Matching a wanted ionisation energy within films with (11-20) faces

Which of 13 films with (11-20) faces has an ionisation energy of 5.95 eV, within 0.07 eV? Candidates are calculated one at a time, using r2SCAN in VASP. Structure relaxation used a different method: PBE. Known values of the band gap, from earlier calculations, are as follows:

```
candidate         crystal structure                   film  band gap (eV)
Ga2AsN(11-20)                  P3m1                  5.4 Å            0.7
MgSiN2(11-20)                  P3m1                  9.3 Å            2.1
MgTe(11-20)                wurtzite                  6.9 Å            3.2
BaSnF6(11-20)                   R-3                  7.6 Å            6.1
Sn3Te2Se(11-20)               P-3m1                  8.9 Å            0.8
AlBN2(11-20)                    R3m                  7.2 Å            2.3
ZnCdSeS(11-20)                 P3m1                  4.1 Å            2.9
AlInSbP(11-20)                 P3m1                  6.5 Å            1.0
In2AsP(11-20)                   R3m                  6.4 Å            0.9
AlB2P3(11-20)                  P3m1                  6.8 Å            1.0
AlN(11-20)                 wurtzite                  4.7 Å            2.5
Sc3Al2BN6(11-20)                  –  9 Å, B at the surface            1.1
HgCdSe2(11-20)                 P3m1                  6.6 Å            1.6
```

For films with (11-20) faces, band gap and ionisation energy tend to rise together. Earlier results show a larger band gap mostly paired with a higher ionisation energy. This steers the choice. The first candidate is AlInSbP(11-20). Its ionisation energy comes out at 5.35 eV. The value lies below the target. A candidate with a larger band gap is needed. HgCdSe2(11-20), at 1.6 eV, gives 5.95 eV. This crystal fits the requirement. No further candidates are needed.